This search goes through 15 crystals of four elements, calculating one band gap at a time with r2SCAN in VASP 6.6.1, until one comes within 0.100 eV of 1.642 eV.

Earlier calculations give the formation energy for every candidate, as shown in the following table.

```
candidate    structure  formation energy (eV/atom)
Ca2LaRuO6          R-3                      −2.665
HfTa2MoC4         Pmm2                      −0.645
Ba2LaSbO6          R-3                      −2.931
GaIn3Cd2O8        R-3m                      −1.746
CsYHgS3           Cmcm                      −1.521
TiSiGe2O8         Cmmm                      −2.460
HfTi2WSi4         Pmm2                      −0.306
LaTi2AlO6       Pmn2_1                      −3.228
Al2Co4SiGe3         Cm                      −0.270
TiTaV2Si8         C222                      −0.429
MgPb2TeSe2      I4/mmm                      −0.785
Zn4SiGeO8         P3m1                      −1.906
La2Pt2SiGe        Pmm2                      −1.246
Zr2HfPb3Se9       P3m1                      −1.036
W2Mo2Si5Ge3       Amm2                      −0.209
```

The choice of candidate is guided by earlier results for crystals of four elements, in which a higher formation energy mostly came with a smaller band gap.

First, we calculate Zn4SiGeO8. The result is 2.580 eV.

Too high. The next choice is La2Pt2SiGe, with a higher formation energy of −1.246 eV/atom, and it yields 0.000 eV.

From a linear estimate, a formation energy of about −1.666 eV/atom should hit the target. Of the remaining crystals, GaIn3Cd2O8 is closest at −1.746 eV/atom, and its result is 1.578 eV.

This result meets the tolerance, so this crystal is the one we wanted.